# Dependence of the volume per atom of MoTeS (R3m) on pressure

The question was at which pressure the volume per atom of MoTeS (R3m) comes to 19.82 Å³, within 0.07 Å³. We answered it with PBE+D2 calculations in Quantum ESPRESSO. No setting other than 0, 1, 2 and 4 GPa is accessible to the calculations.

At 1 GPa, the first calculation gave 20.78 Å³. So far the result is too high. It is known that pressure lowers the volume per atom. The search therefore moves to 2 GPa. There the value is 20.43 Å³. From the last two runs, a linear estimate puts the target at about 3.7 GPa. The run at the nearest setting, 4 GPa, yielded 19.79 Å³. This meets the tolerance. In total, the search required three runs.